### Strain normal to the plane of NiGe2 (Cmce) as a function of biaxial strain in the (001) plane

The question here is at which biaxial strain in the (001) plane the strain normal to the plane of NiGe2 (Cmce) reaches 1.52 %, within 0.10 %. We answer it with calculations using r2SCAN in GPAW 26.7.0. Results can be looked up for the settings -2, -1, +1 and +2 %, but not for any intermediate setting.

The first run, at -1 %, gives 0.73 %. At this point the result is too low. It is known that a crystal that is stretched in a plane usually gets thinner across it. The search therefore continues with -2 %, and the value becomes 1.47 %. This is within the tolerance, so the search stops here.